For LiGaO2 (I4_1/amd), the thickness of a film with (001) faces giving a mean nearest-neighbour distance of 1.991 Å (within 0.001 Å) is determined by a series of PBEsol runs in Quantum ESPRESSO 7.5. Calculations are available for 4.3, 6.4, 8.5 and 10.7 Å only.

The first calculation, at 8.5 Å, results in 1.974 Å.
The value is too low. Since one run does not show which way to go, a second run is made at 4.3 Å, giving 1.991 Å.
The target of 1.991 Å is met within the tolerance, and the search is stopped.